Search among sheets that contain zinc for a target ionisation energy

Which of 8 sheets that contain zinc has an ionisation energy of 7.293 eV, within 0.040 eV? The ionisation energy is calculated with r2SCAN in GPAW, one candidate at a time. The table lists the band gap of every candidate, taken from earlier calculations.

| candidate | band gap (eV) |
|---|---|
| CaMg4ZnCl12 | 5.6 |
| ZnGeBr6 | 1.9 |
| Mg2ZnCl6 | 5.6 |
| ZnBr2 | 4.1 |
| ZnSiCl6 | 4.4 |
| ZnPbCl6 | 2.2 |
| ZnCl2 | 5.3 |
| Zn3SiPb2Cl18 | 1.9 |

Earlier results for sheets that contain zinc show that those with a larger band gap mostly have a higher ionisation energy. This guides the choice of candidates. Run 1: Mg2ZnCl6, with an ionisation energy of 8.304 eV. Since the value is above the target, the search moves to a smaller band gap. ZnGeBr6, at 1.9 eV, yields 7.278 eV. This crystal is the one sought, and the search stops after two runs.